### Finding a crystal with a set degree of spin polarisation near the Fermi level among crystals of three elements

The task is to find, among 8 crystals of three elements, one whose degree of spin polarisation near the Fermi level is 51 %, within 1 %. Candidates are calculated one after another with rSCAN in VASP. These calculations start from structures that had already been relaxed with LDA.

The mean atomic mass of each candidate is already known and listed below:

```
candidate	structure	mean atomic mass (u)
TiTaO4	P-4m2	49
CoNi2Cu	Cmmm	60
MnCrGa2	Heusler	62
Fe2Co2Pt	I4mm	85
FeHO2	Pmn2_1	22
MnGa2Co	Heusler	63
Fe2Co2Pd	I4mm	67
Fe2Co2Ni	I4mm	58
```

For crystals of three elements, earlier results show that the degree of spin polarisation near the Fermi level is mostly lower where the mean atomic mass is higher. We let this guide the search. First up is MnCrGa2, which gives 58 %. The value is above the target. A higher mean atomic mass is therefore sought, and Fe2Co2Pd (67 u) is calculated next, giving 51 %. That matches the target within the tolerance. This crystal is the one we were looking for.